The aim here is to find the biaxial strain in the plane normal to [001] at which Pd (fcc) has a pressure of 1.6 GPa, within 0.2 GPa. The calculations use PBEsol in the unnamed code. Keep in mind that results exist only at -1.76, -1.34, -0.92 and +2.47 %.

A first calculation at +2.47 % comes out at −1.8 GPa.

The value so far is too low. Since stretching a crystal lowers the pressure in it, the next setting to try is −0.92 %, which gives 1.1 GPa.

Drawing a straight line through the last two results puts the target near −1.50 %. The nearest setting we can use is −1.34 %, with a result of 1.7 GPa.

This is close enough to the target of 1.6 GPa, and the search ends after three runs.